This section looks for the biaxial strain in the (001) plane at which the strain normal to the plane of MgZn3O4 (Pmm2) is 1.855 %, within 0.200 %. All runs use MACE-MPA-0+D3(BJ) in MACE. The accessible settings are limited to -1.5, -0.75, +0.75 and +1.5 %, and no intermediate values can be run.

At +1.5 %, the first run gives -2.534 %. So far the result is too low, and a crystal that is stretched in a plane usually gets thinner across it. This points to +0.75 % as the next setting, which yields -1.234 %.

From a linear estimate through the last two runs, the target lies near -1.03 %. The run at -0.75 %, the closest available, gives 1.154 %. A straight line through the last two runs reaches the target at about -1.19 %. The nearest available setting is -1.5 %, which gives 2.245 %. Since -1.5 % and -0.75 % are adjacent settings whose results enclose the target of 1.855 %, no further setting can be tried, and neither result is within the tolerance. The closest value is 2.245 %, from -1.5 %. By linear interpolation, the target would be reached at about -1.23 %.